Which of 10 crystals that contain zinc has a band gap of 1.5 eV, within 0.1 eV? The band gap is calculated with optB88-vdW in SIESTA 5.4.2 for one candidate at a time. Structural relaxation preceded these calculations and was done with r2SCAN. Listed below is the mean atomic mass of every candidate, which is known in advance.

| candidate | structure | mean atomic mass (u) |
|---|---|---|
| Y4Zn2CuIr | R-3m | 92.8 |
| MgZnO2 | P4/mmm | 30.4 |
| ZnS | wurtzite | 48.7 |
| Zn2GaIn3O8 | R-3m | 48.1 |
| ZnAlGaS4 | I-4 | 41.5 |
| ZnS | rock salt | 48.7 |
| Cu2ZnSnSe4 | I-4 | 78.4 |
| MgZnO2 | R-3m | 30.4 |
| ZnCd3Pb2Se6 | P4/mmm | 107.6 |
| MgZn4S5 | R3m | 44.6 |

Since earlier results for crystals that contain zinc show a higher mean atomic mass mostly going with a smaller band gap, the candidates are chosen accordingly.

The first candidate is ZnS (rock salt), and its band gap comes out as 0.0 eV.

With the result below the target, MgZnO2 (P4/mmm) is chosen for its lower mean atomic mass of 30.4 u. It gives 1.8 eV.

Since the result is too high, the next candidate has a higher mean atomic mass. This is MgZn4S5, at 44.6 u, and it gives 2.4 eV.

Here the rule of thumb fails: MgZn4S5 moved the result away from the target, and the mean atomic mass is clearly not all that counts. The search proceeds. Next, because the value is too high, comes Zn2GaIn3O8, whose mean atomic mass of 48.1 u is higher. Its result is 1.5 eV.

Since this is within the tolerance of the target value, this crystal is the one that was looked for, found after four runs.